# Tuning the formation energy of Ta3Si4Ge2 (C222) by share of Ta replaced by Ti

Goal: a formation energy of -0.476 eV/atom (within 0.005 eV/atom) for Ta3Si4Ge2 (C222), reached by changing the share of Ta replaced by Ti. Calculations were done with PBE in VASP 6.6.1. The possible settings were 0, 33.3, 66.7 and 100 %, and runs were restricted to these.

A first run was made at 66.7 % and gave -0.463 eV/atom.

Too high. With only one point the direction was unclear, so we ran a second calculation at 33.3 %, which gave -0.433 eV/atom.

Wrong direction. We switched to the other side with a run at 100 %, which gave -0.479 eV/atom.

This was within the tolerance, so the search ended after three runs.